At which biaxial strain in the (010) plane does the mean nearest-neighbour distance of WMoSi2Ge2 (Cm) reach 2.6283 Å, within 0.0030 Å? Calculations with r2SCAN in VASP answer this. Runs are possible only at -1.2, 0, +1.2 and +2.4 %.

A first calculation at 0 % returns 2.6185 Å. The value so far is too low. Since stretching a crystal usually moves its atoms apart, the next run moves to +2.4 %, which gives 2.6498 Å. From the last two results, a straight line suggests roughly +0.8 %. The nearest choice is +1.2 %, which gives 2.6356 Å. Closest to the target of 2.6283 Å is +1.2 %, at 2.6356 Å, but it still lies outside the tolerance, as does the other neighbouring setting. The two settings, 0 % and +1.2 %, bracket the target. A straight line between their results meets it at about +0.7 %.